## Finding a crystal with a target density among crystals of space group Imm2

Which of the 12 crystals of space group Imm2 has a density within 0.100 g/cm³ of 4.853 g/cm³? I calculated the candidates in turn with PBEsol, using CP2K. For guidance, the table gives the known mean atomic mass of every candidate.

| candidate | mean atomic mass (u) |
|---|---|
| ScHfW2Mo2 | 130.50 |
| Al2Ga3Sb4As | 82.51 |
| Ge9Pb | 86.09 |
| Hg3Te2Se | 155.99 |
| Al2B3PN4 | 17.34 |
| CrWMo2O12 | 38.73 |
| Zn3Te2Se | 88.39 |
| Zn2CdS3 | 56.56 |
| SrCaZr2O6 | 40.61 |
| PtSnSe2S2 | 89.31 |
| ZrHfTiO6 | 45.95 |
| LiInCuS3 | 46.91 |

The choice of the next candidate is guided by earlier results for crystals of space group Imm2, in which a higher mean atomic mass mostly coincided with a higher density.

For the first candidate, PtSnSe2S2, the density comes out as 6.188 g/cm³.

Since the result is above the target, I chose a crystal with a lower mean atomic mass, namely Zn2CdS3 (56.56 u), which gave 4.436 g/cm³.

That is too low, so the next candidate should have a higher mean atomic mass: Al2Ga3Sb4As, at 82.51 u. It gave 4.831 g/cm³.

The result agrees with 4.853 g/cm³, which identifies this crystal as the one sought.